The task is to identify which of 11 crystals with the wurtzite structure has a density of 3.9 g/cm³, within 0.3 g/cm³. The density is calculated for one candidate at a time with PBE in VASP 6.6.1. For all candidates, the mean atomic mass is available in advance, as given in the following table.

```
candidate  mean atomic mass (u)
OsH                       95.62
AgCl                      71.66
TiH                       24.44
MgS                       28.18
TaAs                     127.94
KSr                       63.36
PtSe                     137.03
CuCl                      49.50
SiPb                     117.64
SiN                       21.05
NaI                       74.95
```

Within crystals with the wurtzite structure, earlier results show a higher density for most of those with a higher mean atomic mass. This serves as a guide in choosing among the candidates. For SiPb, the first candidate, the calculated density is 6.3 g/cm³. The result lies above the target, so OsH is taken next because of its lower mean atomic mass of 95.62 u. It gives 17.8 g/cm³. The value for OsH departs from the target in the direction opposite to that expected. Factors other than the mean atomic mass are therefore involved. The search is continued. With the result too high, a candidate with a lower mean atomic mass is selected, namely SiN at 21.05 u. It yields 3.5 g/cm³. Using a linear estimate from the last two results, the target corresponds to a mean atomic mass of about 23.14 u. TiH is closest with 24.44 u, and its calculation yields 4.0 g/cm³. This is the crystal that was sought, and the search ends.